Among 11 crystals that contain aluminium, the one with a minimum direct gap of 5.776 eV, within 0.200 eV, is sought. Candidates are calculated one after another with revPBE, using ABINIT 10.8.3. Structural relaxation preceded these calculations and was performed with PBEsol.

The candidates and their known mean atomic mass are listed below.

```
candidate         mean atomic mass (u)
YAl2N3 (P3m1)                    30.82
Al5SbAs4 (I-4m2)                 55.64
AlGaInN3 (P3m1)                  42.26
AlGaInP3 (P3m1)                  50.74
Y2Al3Ga3N8 (Pm)                  36.25
Al2SiO5 (Cmcm)                   20.26
Sc2Al3Ga3N8 (Pm)                 30.76
Al2GaN3 (P3m1)                   27.62
Al2SiO5 (P-1)                    20.26
MgAlGaO4 (Imma)                  26.43
Al3Ga3In2N8 (Pm)                 39.49
```

For crystals that contain aluminium, a higher mean atomic mass has in earlier results usually been accompanied by a smaller minimum direct gap. The next candidate was selected accordingly.

Starting with Y2Al3Ga3N8, the calculated value is 2.640 eV. Since the result is too low, Al2SiO5 (Cmcm) is chosen next for its lower mean atomic mass of 20.26 u. Its calculated value is 5.789 eV. This crystal is therefore the one sought.